This search looks for the pressure that gives Zr2HfO6 (Immm) a lattice parameter a of 3.536 Å, within 0.004 Å. Each run is a calculation with PET-OMat-S in UPET 0.3.1. The calculations could be run only at 0, 4, 8, 12 and 16 GPa.

A first run at 0 GPa returns 3.608 Å. The value stands too high at this point. Because pressure usually shortens the lattice parameters, the right move is clear. The search goes to 8 GPa. There it finds 3.570 Å. Drawing a straight line through the last two results points to about 15.2 GPa. The closest setting we can use is 16 GPa. It gives 3.538 Å. This meets the target closely enough, and the search ends.